The question is at which pressure the lattice parameter a of Mg2Sn (antifluorite) reaches 6.70 Å, within 0.01 Å. Calculations with PBE in GPAW provide the answer. Calculations are available only at 0, 1, 2 and 3 GPa, so the search is confined to these settings.

The value obtained at 0 GPa, the starting point, is 6.80 Å. It is known that pressure usually shortens the lattice parameters. As the result so far was too high, the search continued with 1 GPa, yielding 6.75 Å. According to a linear estimate from the last two runs, the target lies near 2.0 GPa. At 2 GPa, the nearest setting available, the calculation yields 6.70 Å. This is close enough to the target of 6.70 Å, and the search ended after three runs.

The complete series of runs, in the order in which it was carried out, is given in the following table.

```
pressure (GPa)	a (Å)
0	6.80
1	6.75
2	6.70
```